SrSe (rock salt): adjusting strain along [001] under uniaxial stress to reach a prescribed transverse strain

At what strain along [001] under uniaxial stress does SrSe (rock salt) attain a transverse strain of −0.14 %, to within 0.03 %? Calculations with PBE+D3(BJ) in ABINIT are used to answer this. Within this study, a crystal can be evaluated at -2.4, -1.2, +1.2 and +2.4 % only.

At −1.2 %, the initial calculation yields 0.13 %. So far the value is too high. It is known that a crystal that is stretched in one direction usually shrinks across it. The search therefore moves to +2.4 %, and the result is −0.25 %. A straight line through the last two results reaches the target at about +1.4 %. The nearest available setting, +1.2 %, gives −0.13 %. With this result inside the tolerance, the search is complete after three runs.

The table that follows lists each of the runs described above, ordered as they were performed.

| strain (%) | transverse strain (%) |
|---|---|
| −1.2 | 0.13 |
| 2.4 | −0.25 |
| 1.2 | −0.13 |